Selecting a crystal by mean nearest-neighbour distance among crystals of space group Cm

Which of 10 crystals of space group Cm has a mean nearest-neighbour distance of 2.144 Å, within 0.030 Å? The mean nearest-neighbour distance is calculated with r2SCAN in VASP, one candidate at a time.

Below, the known mean atomic mass is given for each candidate.

```
candidate      mean atomic mass (u)
WMoSb2P2                      97.54
Ba4Y2ScSbSe10                 93.53
AlGa2SbAs2                    73.01
Si4GeSn                       50.61
Cu2HgPbSeS3                   88.75
Cs2Y2Hg2Se3S3                 98.16
Al2GaBSb4                     77.69
Al3Ga2InAs5P                  61.73
Sc2AlB5N8                     17.69
Nb3V2N5                       45.06
```

Earlier results for crystals of space group Cm show that those with a higher mean atomic mass mostly have a larger mean nearest-neighbour distance, and this guides the choice.

Cu2HgPbSeS3 is the first candidate. Its mean nearest-neighbour distance is 2.382 Å. Too high. Next comes AlGa2SbAs2, whose mean atomic mass is lower at 73.01 u, and it gives 2.487 Å. Against the rule of thumb, AlGa2SbAs2 lies further from the target, which shows that mean atomic mass alone does not decide. The search continues. Since the result is too high, Nb3V2N5 is chosen for its lower mean atomic mass (45.06 u). It gives 2.139 Å. The search is complete, since this crystal's result is within the tolerance.